Mean nearest-neighbour distance of SiGe2Pb (P-4m2) and the share of Ge replaced by C required for a given value

The mean nearest-neighbour distance of SiGe2Pb (P-4m2) is to be brought to 2.173 Å, within 0.010 Å, by adjusting the share of Ge replaced by C. Each run is a PBEsol calculation in VASP. Only the settings 0, 25, 50, 75 and 100 % may be used for the runs.

The first calculation, at 100 %, yields 2.009 Å.

The search began at the end of the range. That first value was too low. So the remaining settings all lie on one side. Next comes 75 %, which gives 2.060 Å.

Linear estimation from the last two runs suggests 20 %. Taking the nearest available setting, 25 %, one obtains 2.205 Å.

The results at 25 % and 75 % lie on either side of the target. A run at the intermediate setting 50 % gives 2.154 Å.

Settings 25 % and 50 %, which are neighbours, give results either side of 2.173 Å, and neither lies within the tolerance, so no setting is found. The closest result is that of 50 %, namely 2.154 Å. A straight-line estimate puts the target at about 41 %.